### A target band gap among crystals with the zinc-blende structure

This search asks which of 13 crystals with the zinc-blende structure reaches a band gap of 3.65 eV, within 0.08 eV. We use r2SCAN in GPAW and calculate one candidate at a time. Before these calculations, the structures had been relaxed with another method, PBE. For each candidate we already know the mean atomic mass, as the following table shows.

```
candidate  mean atomic mass (u)
AgI                      117.39
GaP                       50.35
HgTe                     164.09
InP                       72.90
GaSb                      95.74
BeS                       20.54
AgSe                      93.42
BP                        20.89
AlP                       28.98
ZnO                       40.69
HfN                       96.25
AgTe                     117.73
InSb                     118.29
```

Our choice was guided by earlier results for crystals with the zinc-blende structure, which show that those with a higher mean atomic mass mostly have a smaller band gap.

1. We start with AgI. Its band gap is 1.80 eV.
2. This is too low, so we next take a crystal with a lower mean atomic mass: GaP, whose mean atomic mass is 50.35 u. It gives 1.93 eV.
3. That is too low. The next candidate should have a lower mean atomic mass, so we choose BeS, with 20.54 u, and obtain 3.60 eV.

With this result the crystal meets the requirement, and the search stops.